This memo reports a search among 13 films with (100) faces that contain tellurium for one with a minimum direct gap of 0.6 eV, to within 0.1 eV. Candidates are calculated one after another with PBEsol using VASP. Earlier calculations give the mean nearest-neighbour distance for every candidate, as listed below.

```
candidate        crystal structure    film  mean nearest-neighbour distance (Å)
IrSbTe(100)                 Pca2_1  16.0 Å                                2.601
Zn5Te2Se3(100)                Imm2   4.1 Å                                2.412
Zn5TeS4(100)                 I-4m2   5.9 Å                                2.310
Pb4TeSeS2(100)                C2/m  14.1 Å                                2.823
AgAuTe(100)                   Cmcm   8.8 Å                                2.670
MgZnHgTe3(100)                Imm2   6.7 Å                                2.688
Zn6TeSe3S2(100)                 C2  17.9 Å                                2.362
Zn5TeSe2S2(100)               Imm2   6.0 Å                                2.354
Te5Se(100)                      C2  17.6 Å                                2.762
LiSbTe2(100)               P-42_1m   7.3 Å                                2.740
Zn2TeSe(100)                Pmn2_1   6.2 Å                                2.444
HgTe(100)              zinc blende  11.5 Å                                2.780
Sc2TeSe2(100)                I-4m2   4.1 Å                                2.593
```

Among films with (100) faces that contain tellurium, a larger mean nearest-neighbour distance has mostly gone with a smaller minimum direct gap in earlier results, and the search uses this as a guide.

Starting with HgTe(100) gives a minimum direct gap of 0.4 eV.

Too low. Moving to a smaller mean nearest-neighbour distance, the next candidate is LiSbTe2(100) (2.740 Å), which gives 0.9 eV.

Drawing a straight line through the last two points places the target near a mean nearest-neighbour distance of 2.764 Å. Te5Se(100) (2.762 Å) is nearest among those left and gives 0.6 eV.

Target of 0.6 eV met. This crystal is the one the search was after.